# Band gap as a selection criterion for crystals of space group Cm

Among 13 crystals of space group Cm we look for a crystal whose band gap is 1.46 eV to within 0.07 eV. Each candidate is calculated separately with PBE+D3(BJ), using Quantum ESPRESSO 7.5. Before these calculations, the structures had been relaxed with a different method, PBE.

Known mean atomic masses of the candidates:

```
candidate,mean atomic mass (u)
In4As2PN,81.76
MgZn2O3,33.84
AlGaIn4N6,53.34
Bi2Sb2PClO4,79.19
Al2GaInO6,33.45
AlGaIn2S6,51.87
Cu3I2Br,87.39
Mg3Zn2Cd3Se3S5,58.63
MgZn4SnO6,41.71
MgBeO2,16.33
Bi3SbAsClO4,92.31
Zn5Cd3Se3S5,66.33
AlGaIn2Se6,80.02
```

For crystals of space group Cm, earlier results suggest that a higher mean atomic mass usually comes with a smaller band gap, so the choice follows that trend.

1. The search begins with Al2GaInO6, and the result is 2.15 eV.
2. The result is above the target. The next candidate should have a higher mean atomic mass, and AlGaIn2S6 (mean atomic mass 51.87 u) gives 1.10 eV.
3. The last two points, taken on a straight line, give about 45.55 u as the mean atomic mass for the target. The nearest remaining crystal is MgZn4SnO6, at 41.71 u, and it yields 0.62 eV.
4. The result for MgZn4SnO6 does not follow the rule of thumb, since it is further from the target. The mean atomic mass is only part of the picture, and the search goes on. A candidate with a lower mean atomic mass should bring the value up. The next one is MgZn2O3, whose mean atomic mass is 33.84 u, and it gives 1.44 eV.

Since this value is within the tolerance of the target, the crystal is the one sought, found after four runs.